Candidates are 10 crystals that contain copper. Want transverse speed of sound at 3.255 km/s, within 0.090 km/s. PBEsol in VASP, one at a time.

Known mean atomic mass for each candidate:

```
candidate,structure,mean atomic mass (u)
AlCuPt,P3m1,95
CuAuO,Cmme,92
GaCuSiSe4,I-4,68
CuAsN2,I-42d,42
CuSeCN,R3m,42
ZnCu2SiS4,I-4,44
Sc4CuAg3,Im-3m,71
NiCu,R-3m,61
CuTe,zinc blende,96
AlGaCu2O4,P-3m1,36
```

Among crystals that contain copper, earlier results link a higher mean atomic mass to a lower transverse speed of sound in most cases. The choice follows this.

Started with AlCuPt. Got 2.269 km/s. Too low a result points to a lower mean atomic mass, and Sc4CuAg3, at 71 u, is calculated next, yielding 2.303 km/s. This is below the target, so a crystal with a lower mean atomic mass is next: ZnCu2SiS4, with 44 u. It gives 3.021 km/s. Under target, so lower mean atomic mass next. Candidate AlGaCu2O4, mean atomic mass 36 u. Result: 3.506 km/s. Over target, so higher mean atomic mass next. Candidate CuAsN2, mean atomic mass 42 u. Result: 3.314 km/s. The crystal we looked for is found. The search ends.